Screening crystals of two elements for a target density of states near the Fermi level

The aim is to find which of 15 crystals of two elements has a density of states near the Fermi level of 0.35 states/eV per atom, within 0.02 states/eV per atom. The density of states near the Fermi level is calculated for one candidate at a time with PBEsol+SOC in the unnamed plane-wave code. Each candidate's mean atomic mass is known beforehand and is given in the table below.

```
candidate           mean atomic mass (u)
LaHg (CsCl type)                     170
TlBi (CsCl type)                     207
InGe (I-4m2)                          94
GeSn (I-4m2)                          96
TaAl3 (I4/mmm)                        65
In2O (Pn-3m)                          82
SiGe (I-4m2)                          50
PtGe (I-4m2)                         134
ZnTe (rock salt)                      96
TlP (CsCl type)                      118
GaGe (I-4m2)                          71
AuSn (NiAs type)                     158
TlAs (CsCl type)                     140
HgTe (rock salt)                     164
GaBi (zinc blende)                   139
```

To steer the search, the trend from earlier results for crystals of two elements is used. Where the mean atomic mass is higher, the density of states near the Fermi level is mostly higher as well. The first candidate is ZnTe, with a density of states near the Fermi level of 0.52 states/eV per atom. The value exceeds the target, so the search moves to a lower mean atomic mass. GaGe, at 71 u, gives 0.44 states/eV per atom. Above target. Next is SiGe, chosen for its lower mean atomic mass (50 u), with the result 0.36 states/eV per atom. This crystal is the one that was looked for, and the search ends here.